We searched for the pressure that brings the band gap of RbPb2I5 (I4/mcm) to 1.560 eV within 0.020 eV, calculating each setting with PBEsol in VASP 6.6.1. The available runs are restricted to 0, 2, 4 and 6 GPa, and intermediate settings were not computed.

A first calculation at 0 GPa yields 1.883 eV.

With the first run at an extreme setting giving too high a value, there was only one way to go, and 4 GPa was run next, giving 1.701 eV.

From a straight line through the two latest points, the target should lie at about 7.1 GPa. The closest setting, 6 GPa, gives 1.546 eV.

The target is reached at 6 GPa, with a value of 1.546 eV, after three runs.